### Selecting from point defects in crystals that contain selenium by change in volume per atom

The candidates are 9 point defects in crystals that contain selenium. The goal is a change in volume per atom of -0.606 %, within 0.080 %. Each candidate is calculated separately with PBE+D3(BJ) in the unnamed plane-wave code.

The table below gives the known distance to the site's neighbours of each candidate. The values are taken from earlier calculations.

| candidate | crystal structure | defect | mean distance to neighbours (Å) |
|---|---|---|---|
| InSe | P6_3/mmc | P-doped, cell of 32 atoms | 2.52 |
| Hf2TiSe6 | P-3m1 | V-doped, cell of 36 atoms | 2.55 |
| In4TeSeS2 | P3m1 | As-doped, cell of 32 atoms | 2.61 |
| TaMoSe4 | P-6m2 | Br-doped, cell of 24 atoms | 2.67 |
| WMo3Se3S5 | Pm | As-doped, cell of 24 atoms | 2.54 |
| ZrHfSe2S2 | P3m1 | Cl-doped, cell of 24 atoms | 2.66 |
| ZrSnSe4 | P-3m1 | 11.1% In | 2.78 |
| GaSe | P6_3/mmc | 6.25% Bi | 2.72 |
| In2TeSe | P1 | S-doped, cell of 32 atoms | 2.64 |

Earlier results for point defects in crystals that contain selenium show that those with a larger distance to the site's neighbours mostly have a larger change in volume per atom. This guides the choice of candidates.

Candidate one is Br-doped TaMoSe4. It yields 1.016 %. The target is lower than this result. The next choice is P-doped InSe, whose distance to the site's neighbours is smaller, at 2.52 Å. It gives -0.998 %. A linear estimate from the last two results points to a distance to the site's neighbours of about 2.55 Å. The closest remaining candidate is V-doped Hf2TiSe6, with 2.55 Å. Its result is -0.598 %. V-doped Hf2TiSe6 gives -0.598 %. This meets the target of -0.606 %. The search took three runs.